The question is which of 10 crystals of three elements has a volume per atom of 24.6 Å³, within 0.7 Å³. The volume per atom is calculated for one candidate at a time with MS2 in GPAW 26.7.0.

Each candidate's mean atomic mass is already available and appears in the table below.

```
candidate                 mean atomic mass (u)
ScRhSe (half-Heusler)                     75.6
KCaF3 (cubic perovskite)                  27.2
AlInP2 (P-4m2)                            50.9
Ga3SbAs2 (I-4m2)                          80.1
BaAuAs (P-6m2)                           136.4
Fe2Co5Ni (P4/mmm)                         58.1
Zn2Cu3Pd (P-3m1)                          71.3
Al2AsP (R3m)                              40.0
Cd2TeSe (P3m1)                           107.8
YAlO3 (R-3c)                              32.8
```

Among crystals of three elements, the mean atomic mass and the volume per atom have mostly risen together in earlier results: where the mean atomic mass is higher, the volume per atom is usually larger. The search uses this as a guide. YAlO3 is calculated first and gives 10.1 Å³. Since the value is too low, a higher mean atomic mass is needed. Ga3SbAs2 has 80.1 u and gives 24.8 Å³. So this is the crystal that fits the target of 24.6 Å³. The search ends after two runs.